Which of 14 crystals of space group Cmcm has a formation energy of -3.12 eV/atom, within 0.10 eV/atom? We calculate formation energy for one candidate at a time, at the r2SCAN level with GPAW.

For every candidate, mean atomic mass is known in advance:

\begin{tabular}{lr}
\hline
candidate & mean atomic mass (u) \\
\hline
Ti3Co2Si3 & 43.22 \\
GaRe3 & 157.09 \\
TiSi2 & 34.68 \\
NaAlF4 & 20.99 \\
CuAgS & 67.83 \\
NaGaF4 & 28.12 \\
BaCuO2 & 58.22 \\
Sr2AuC & 96.06 \\
ZrNi & 74.96 \\
NaPF4 & 21.66 \\
LiAgPdH2 & 44.65 \\
CaCo2O4 & 31.71 \\
K2AgP & 54.26 \\
K2WOF4 & 44.25 \\
\hline
\end{tabular}

Within crystals of space group Cmcm, previous results link a higher mean atomic mass mostly to a higher formation energy. The next candidate is chosen with this in mind.

We begin with CaCo2O4, obtaining -1.75 eV/atom. A lower mean atomic mass is needed, and NaAlF4 (20.99 u) is calculated next, returning -3.58 eV/atom. From a straight line through the two latest points, the target lies near a mean atomic mass of 23.68 u. We calculate NaPF4, at 21.66 u, and obtain -2.52 eV/atom. Combining the completed calculations with the search criterion places the mean atomic mass of the sought crystal between 20.99 u and 21.66 u. None of the untested candidates lies within this window. Among the crystals computed so far, NaAlF4 came closest, with -3.58 eV/atom.